Among 8 crystals that contain molybdenum, we calculate the maximum zone-centre phonon frequency without LO shift of one candidate at a time with SevenNet-l3i5 in SevenNet 0.13.0, looking for one within 10.0 cm⁻¹ of 613.2 cm⁻¹.

Earlier calculations already give the mean nearest-neighbour distance of each candidate, as listed below.

| candidate | mean nearest-neighbour distance (Å) |
|---|---|
| ZrNb2Co7Mo3 (R3m) | 2.4941 |
| Hf3Mo3Si2C4 (P-3m1) | 2.2817 |
| MoSiGe (P4/mmm) | 2.6468 |
| Ti2TaMoCN3 (P3m1) | 2.1784 |
| TiTaWMo (Cmm2) | 2.6644 |
| ZrMo3Si8 (C222) | 2.5540 |
| HfMo2N3 (P-6m2) | 2.1967 |
| HfCo4Mo (F-43m) | 2.5168 |

Earlier results for crystals that contain molybdenum offer a useful guide: those with a larger mean nearest-neighbour distance mostly have a lower maximum zone-centre phonon frequency without LO shift.

We start with HfMo2N3, which comes out at 575.9 cm⁻¹.

That falls short of the target, which points to a smaller mean nearest-neighbour distance. The choice is Ti2TaMoCN3, with a mean nearest-neighbour distance of 2.1784 Å, and it comes out at 616.9 cm⁻¹.

So this is the crystal we set out to find, and it took two runs to get there.